Goal: a mean nearest-neighbour distance of 2.1026 Å for NiPS3 (C2/m), within 0.0008 Å, by varying the biaxial strain in the (001) plane. All runs use LDA in CP2K 2026.2. Only the settings -1, -0.5, 0, +0.5 and +1 % are available for runs.

Run 1 at 0 %: 2.0977 Å. The current value is too low. Since stretching a crystal usually moves its atoms apart, the next run uses +0.5 %, which gives 2.1020 Å. The result lies within the tolerance of the target, and the search stops after two runs.